Among 12 crystals of space group P4/mmm, we search for one whose longitudinal speed of sound is 3.76 km/s within 0.05 km/s. The candidates are calculated one by one with EAM, using LAMMPS.

For every candidate we already know the mean atomic mass, as listed below.

| candidate | mean atomic mass (u) |
|---|---|
| FeCo2Pd | 70.0 |
| FeCu3 | 61.6 |
| Fe5Co4Ni | 57.4 |
| FeCo2Pt | 92.2 |
| TiFe2Mo | 63.9 |
| Ti2AlCu | 46.6 |
| Ni2PdPt | 104.7 |
| FeCo2Ni | 58.1 |
| Fe2CoNi | 57.3 |
| Fe6PdPt | 79.6 |
| Zr2TiAl | 64.3 |
| CuPt2W | 159.4 |

In crystals of space group P4/mmm, as earlier results show, the longitudinal speed of sound mostly decreases as the mean atomic mass becomes higher. This served as our guide in the search. Our first candidate, Fe6PdPt, gives a longitudinal speed of sound of 4.37 km/s. To bring the value down, we take FeCo2Pt, which has a higher mean atomic mass (92.2 u). This gives 4.38 km/s. FeCo2Pt did not behave as the rule of thumb predicts, so the mean atomic mass is not all that counts. The search continues from here. Since the value is too high, the next choice is Ni2PdPt, with a higher mean atomic mass of 104.7 u. Its result is 4.36 km/s. Too high, so we move to a higher mean atomic mass. The candidate CuPt2W has 159.4 u and gives 3.74 km/s. This is within the tolerance of the target value, so this crystal is the one we wanted and no further candidates need to be checked.